Here is how I found the biaxial strain in the (001) plane at which MgAlMo4 (C2/m) has a density of 7.31 g/cm³, to within 0.02 g/cm³. All runs were done with PBEsol in CP2K. Bear in mind that the calculations can be set up at -2.4, -1.2, 0, +1.2 and +2.4 % and at no other settings.

To begin with I tried -1.2 %, which gave 7.59 g/cm³. Since the value was too high and stretching a crystal usually lowers its density, the sensible next step was +1.2 %. It gave 7.40 g/cm³. A straight line through the last two runs reaches the target at about +2.3 %, and the nearest setting available is +2.4 %, which gave 7.30 g/cm³. This run, at +2.4 %, gave 7.30 g/cm³, which is close enough to 7.31 g/cm³, and so three runs were enough.